Among 12 films that contain niobium, a crystal with a density of states near the Fermi level of 0.94 states/eV per atom, within 0.04 states/eV per atom, is sought. Candidates are calculated one after another with PBE, using GPAW 26.7.0. The mean nearest-neighbour distance of each candidate is known from earlier calculations and is listed below.

| candidate | crystal structure | film | mean nearest-neighbour distance (Å) |
|---|---|---|---|
| Nb3V2W(010) | – | 14 Å, W at the surface | 2.6723 |
| TiNbO4(100) | I-4m2 | 3.9 Å | 1.8817 |
| HfNbCN(110) | P4/mmm | 4.5 Å | 2.1591 |
| NbV(100) | Cmmm | 6.4 Å | 2.5820 |
| NbReSi4(100) | C2/m | 15.9 Å | 2.5486 |
| NbVC2(10-10) | R-3m | 5.3 Å | 1.9727 |
| TiNbC(11-20) | P3m1 | 7.7 Å | 2.0790 |
| TaNbC(11-20) | P3m1 | 4.7 Å | 2.1046 |
| TaNbN(100) | P4/nmm | 4.7 Å | 2.0787 |
| Ta3Nb(010) | Cmmm | 4.7 Å | 2.7078 |
| NbW(001) | P2_1/m | 5.3 Å | 2.5540 |
| TaNbGa6(110) | Cmme | 6.9 Å | 2.6473 |

In earlier results for films that contain niobium, the densities of states near the Fermi level and mean nearest-neighbour distances mostly rise together: a larger mean nearest-neighbour distance goes with a higher density of states near the Fermi level. The search draws on this.

The first crystal taken up is TaNbGa6(110), and its density of states near the Fermi level is found to be 0.58 states/eV per atom.

This is below the target, so a crystal with a larger mean nearest-neighbour distance is taken next. The choice is Ta3Nb(010), whose mean nearest-neighbour distance is 2.7078 Å, and it gives 1.36 states/eV per atom.

A linear estimate through the last two points indicates a mean nearest-neighbour distance of about 2.6752 Å for the target. The remaining candidate nearest to this is Nb3V2W(010), at 2.6723 Å, which gives 1.26 states/eV per atom.

This concludes the search without a suitable crystal. The computed values, read together with the search rule, indicate that the wanted mean nearest-neighbour distance lies between 2.6473 Å and 2.6723 Å. The list of untried candidates contains none in that range. The nearest result was 1.26 states/eV per atom, found for Nb3V2W(010).